Tuning the minimum direct gap of SiC (zinc blende) by biaxial strain in the (110) plane

To establish the biaxial strain in the (110) plane that gives SiC (zinc blende) a minimum direct gap of 4.24 eV, within 0.01 eV, a series of PBEsol calculations is run in FLEUR. The geometries were not optimized with the present method. They had been relaxed with r2SCAN in advance. Calculations are available only at 0, +0.5, +1 and +1.5 %.

A first calculation at 0 % yields 4.46 eV.

A value that is too high at the very edge of the range leaves only one direction open. Accordingly, +1 % is tried next, with a result of 4.31 eV.

On a linear estimate from the last two points, the target would be met at about +1.47 %. A run at +1.5 %, the nearest setting available, gives 4.24 eV.

This satisfies the tolerance. The search therefore ends, having required three runs in total.